Which of 12 crystals that contain barium has a formation energy of -2.75 eV/atom, within 0.08 eV/atom? The formation energy is calculated for one candidate at a time. The calculations use SevenNet-l3i5 in SevenNet. Earlier calculations give the volume per atom of each candidate. The table lists them.

\begin{tabular}{lrr}
\hline
candidate & structure & volume per atom (Å³) \\
\hline
BaReBi2 & I-4m2 & 31.552 \\
BaTi2PbO6 & P4mm & 13.432 \\
BaSr3Sn2O8 & Cm & 15.859 \\
BaSrZr2O6 & I-42m & 14.878 \\
Ba2SrHf3O9 & P-3m1 & 14.630 \\
Ba3HfSn2O9 & P4/mmm & 14.736 \\
BaCaTi2O6 & P4/mmm & 12.428 \\
BaSO3 & Pnma & 17.134 \\
BaSrHfTiO6 & I-4 & 13.571 \\
BaHgSeO & Pm & 25.421 \\
Ba2ZrRuO6 & Fm-3m & 14.315 \\
Ba2Bi2Se3O2 & C2/m & 27.501 \\
\hline
\end{tabular}

Earlier results for crystals that contain barium show a trend. Those with a larger volume per atom mostly have a higher formation energy. This guides the choice. BaSO3 is calculated first. The result is -2.19 eV/atom. That is too high. So the next crystal should have a smaller volume per atom. The choice is BaTi2PbO6, with a volume per atom of 13.432 Å³. It gives -2.69 eV/atom. The search ends here. This crystal is the one sought.